### Finding the pressure that gives ScInO3 (R3c) its wanted lattice parameter a

The aim is to find the pressure at which ScInO3 (R3c) attains a lattice parameter a of 5.366 Å, to within 0.004 Å. Calculations with PBEsol in CP2K provide the answer. We restrict the runs to 0, 3, 6, 9 and 12 GPa, and no intermediate settings are computed.

We begin at 12 GPa and obtain 5.349 Å. The search now has a value that is too low. Because pressure usually shortens the lattice parameters, it turns to 6 GPa, and this run produces 5.385 Å. Drawing a straight line through the two latest results puts the target near 9.2 GPa. At 9 GPa, the closest setting on offer, the result is 5.366 Å. The value now falls within the tolerance, which ends the search after three runs.